Which of 10 crystals of space group I-4 has a minimum direct gap of 1.8 eV, within 0.1 eV? The minimum direct gap is calculated for one candidate at a time with r2SCAN in VASP 6.6.1.

For each candidate, the volume per atom is known from earlier calculations. The values follow.

| candidate | volume per atom (Å³) |
|---|---|
| MgHg4Te4Se | 33.92 |
| YAlIn2N4 | 14.71 |
| ZnAg2SiTe4 | 29.84 |
| HfSnS4 | 29.23 |
| BPS4 | 19.05 |
| TiAlAgTe4 | 32.98 |
| In2HgS4 | 26.20 |
| In2CdTe4 | 36.39 |
| ZrSnSe4 | 32.93 |
| HfZnCu2S4 | 19.70 |

Earlier results for crystals of space group I-4 show that a larger volume per atom mostly goes with a smaller minimum direct gap. This guides the choice of candidates.

The first candidate is YAlIn2N4. Its minimum direct gap comes out at 2.0 eV.

Above the target. The search turns to BPS4, whose volume per atom is 19.05 Å³, a larger value. Its result is 2.9 eV.

The result for BPS4 moved away from the target, against the rule of thumb. The volume per atom is not all that counts. Since the result is too high, we look for a larger volume per atom. ZnAg2SiTe4 has 29.84 Å³. Its result is 1.1 eV.

A straight line through the last two results puts the target at a volume per atom of about 25.64 Å³. Of the candidates left, In2HgS4 comes nearest, with 26.20 Å³. It gives 1.6 eV.

The value falls short. Moving to a smaller volume per atom, the next candidate is HfZnCu2S4 (19.70 Å³). It gives 1.8 eV.

This crystal is the one sought. The search ends.